**Selecting among crystals of space group P4/mmm by mean nearest-neighbour distance**

The search looks among 16 crystals of space group P4/mmm for one with a mean nearest-neighbour distance of 2.53 Å, within 0.05 Å. Candidates are calculated one by one with PBEsol in VASP.

For each candidate, the mean atomic mass is known in advance:

```
candidate   mean atomic mass (u)
V3Cr5                         52
BiSe3                        111
Ti2SnPbO6                     52
Na3I2Br                       67
Mn4Al5Fe                      41
Cs2SrSnCl6                    68
LaSnPb2                      168
La2ScInO6                     53
KZr2FeO6                      37
ZnFeO2                        38
TiB                           29
VRh                           77
LaMnAl2                       62
LiInSe                        67
VZn2Ge                        64
ZrTaC2                        74
```

Earlier results for crystals of space group P4/mmm show that those with a higher mean atomic mass mostly have a larger mean nearest-neighbour distance. This trend guided the choice of candidates. BiSe3 comes first and gives a mean nearest-neighbour distance of 2.74 Å. This is too high, so a crystal with a lower mean atomic mass is next: VRh, at 77 u. It gives 2.63 Å. A straight line through the last two points suggests a mean atomic mass of about 46 u, so Mn4Al5Fe, with 41 u, is next. It gives 2.53 Å. Mn4Al5Fe yields 2.53 Å and ends the search after three runs.